**Lattice parameter b of ZrHfCo4Si4 (Cmmm) as a function of share of Si replaced by Ge**

For ZrHfCo4Si4 (Cmmm), the share of Si replaced by Ge is sought at which the lattice parameter b equals 9.7690 Å to within 0.0200 Å. Each run uses WC in SIESTA. The available settings are limited to 0, 25, 50, 75 and 100 %.

We start at 25 %, which gives 9.6751 Å. Being below the target, this result alone does not show which way to move. A run at 0 % gives 9.5823 Å. A straight line through the last two runs reaches the target at about 50 %. The nearest available setting is 50 %, which gives 9.7589 Å. The result lies within the tolerance, so the search stops here.